## Pressure required for a target Fermi velocity in TiAl (P4/mmm)

The target is a Fermi velocity of 3.90 ×10⁵ m/s for TiAl (P4/mmm), within 0.01 ×10⁵ m/s, and the setting to be found is the pressure. All runs use LDA in CP2K. Runs are possible at 0, 5, 10, 15 and 20 GPa and at no other setting.

We start at 0 GPa, which gives 3.83 ×10⁵ m/s. The starting setting sat at the edge of what is available, and the value it produced is too low. That leaves only settings on one side. Running 5 GPa next gives 3.91 ×10⁵ m/s.

This meets the tolerance, and no further runs are needed. If one interpolates between the runs, the 3.90 ×10⁵ m/s mark would be hit at roughly 4.37 GPa.